I am looking for a crystal among 11 crystals that contain zinc whose effective hole mass is 0.33 mₑ, give or take 0.03 mₑ. Each candidate is calculated separately with LDA in FLEUR. I did not relax the structures in this step. They had been relaxed with PBEsol beforehand. For each candidate, the minimum direct gap is known from earlier calculations:

| candidate | structure | minimum direct gap (eV) |
|---|---|---|
| InGaZnO4 | R3m | 1.21 |
| ZnS | P6_3mc | 2.00 |
| ZnCdSeS | R3m | 0.93 |
| MgZnO2 | P-4m2 | 1.93 |
| Ca2ZnN2 | I4/mmm | 1.01 |
| ZnS | wurtzite | 2.03 |
| SrZn2P2 | P-3m1 | 0.79 |
| Zn2BeS3 | P3m1 | 2.64 |
| MgZnSe2 | P3m1 | 1.46 |
| HfZn2GeO6 | R3 | 3.05 |
| ZnTe | wurtzite | 1.12 |

Earlier results for crystals that contain zinc show that those with a larger minimum direct gap mostly have a larger effective hole mass. I used this to guide the choice.

For ZnS (wurtzite), the first candidate, I get 0.41 mₑ.

That is too high, so the next candidate should have a smaller minimum direct gap. I chose ZnS (P6_3mc), whose minimum direct gap is 2.00 eV. It gives 0.38 mₑ.

The value lies above the target, which points to a smaller minimum direct gap. The next candidate is MgZnO2, with 1.93 eV, and it yields 0.86 mₑ.

The result for MgZnO2 moved away from the target, against the rule of thumb, so minimum direct gap is not the only factor. I continue the search. Since the result is above the target, I picked a crystal with a smaller minimum direct gap: MgZnSe2, at 1.46 eV. It gives 0.32 mₑ.

This is the crystal I was looking for, so the search ends here.